Among 13 crystals that contain selenium, a crystal with a band gap of 0.54 eV within 0.07 eV is sought. The candidates are calculated one after another with revPBE in FLEUR. The crystal structures had previously been relaxed with PBE.

Each candidate's mean atomic mass, already known, is given in the table below.

```
candidate                   mean atomic mass (u)
Ge3TeSeS (P3m1)                            76.09
CdSe (zinc blende)                         95.69
NbAsSe4 (Cmmm)                             80.62
LaFeSe3 (cubic perovskite)                 86.33
Pb2TeSe (P3m1)                            155.24
HgSe (zinc blende)                        139.78
Pb2SeS (R-3m)                             131.36
Li8SeS3 (Pm-3m)                            19.22
SnSeS (R3m)                                76.58
MgZnSe2 (P6_3mc)                           61.91
ZnPbSeS (P3m1)                             95.90
ZnSe (zinc blende)                         72.18
Hg2TeSe (P3m1)                            151.94
```

The choice of candidates was guided by earlier results for crystals that contain selenium, according to which those with a higher mean atomic mass mostly show a smaller band gap.

Calculation of Hg2TeSe as the first candidate yields 0.00 eV. To raise the result, a crystal with a lower mean atomic mass is selected: Pb2SeS (131.36 u). Its calculation yields 0.52 eV. The target of 0.54 eV is reached within the tolerance, and the search was completed after two runs with this crystal.